Adjustment of the mean nearest-neighbour distance of ZrTaCN (P3m1) by biaxial strain in the (0001) plane

The question addressed here is what biaxial strain in the (0001) plane gives ZrTaCN (P3m1) a mean nearest-neighbour distance of 2.2192 Å, within 0.0007 Å. It is answered by a sequence of PET-OMAD-S calculations in UPET 0.3.1. Calculations are available only at the following settings: -1.5, -1, -0.5 and 0 %.

A first calculation at −1 % returns 2.2144 Å.

So far the result is too low. It is known that stretching a crystal usually moves its atoms apart. The search therefore moves to −0.5 %, which yields 2.2194 Å.

The deviation from the target is within the tolerance, and the search stops here.